Finding the pressure that gives GeSe (P6_3mc) the wanted density

At what pressure does the density of GeSe (P6_3mc) come to 4.3 g/cm³, within 0.1 g/cm³? This is settled by calculations with the unnamed plane-wave code using PBEsol. Only the settings -2, -1, 0, 0.9, 2.1, 4.5, 9, 15, 22.5 and 30 GPa are accessible to the calculations, which restricts the comparison to these points.

A calculation at 0 GPa provides the starting value of 4.6 g/cm³.

The result so far was too high, and since pressure raises the density, the next run used -2 GPa, which gave 4.3 g/cm³.

As this result falls within the tolerance around the target of 4.3 g/cm³, the search stopped at this point.